Target: a volume per atom of 11.37 Å³ (tolerance 0.01 Å³) for Fe2Ni3 (Immm), adjusted through the share of Ni replaced by Co. Method: PBE, VASP. Calculations are available only at 0, 33.3, 66.7 and 100 %.

At 33.3 %, the first calculation yields 11.24 Å³.

Since the result falls short of the target and one run does not indicate the direction, a second calculation was made at 0 %. It yields 11.23 Å³.

The direction of the last step was wrong. Reversing it, the run at 100 % gives 11.37 Å³.

The result agrees with the target of 11.37 Å³ within the tolerance, so no further runs were made.